Calculations with PBE+D3(BJ) in GPAW are used to determine the biaxial strain in the (0001) plane at which the minimum direct gap of Ga3InSe2S2 (P3m1) comes to 1.430 eV, within a tolerance of 0.020 eV. The settings available for the runs are limited to -2.25, -1.5, -0.75 and 0 %.

At 0 %, the initial run gives a value of 0.939 eV. The first run already used a setting at one end of the available range, and its value came out too low. Only settings on one side of it are therefore left to try, so the search moves on to -0.75 %, which gives 1.099 eV. A linear estimate from the last two runs places the target at roughly -2.30 %, so the next run is at the nearest available setting, -2.25 %. It gives 1.426 eV. This meets the target of 1.430 eV within the tolerance, and so the search is finished.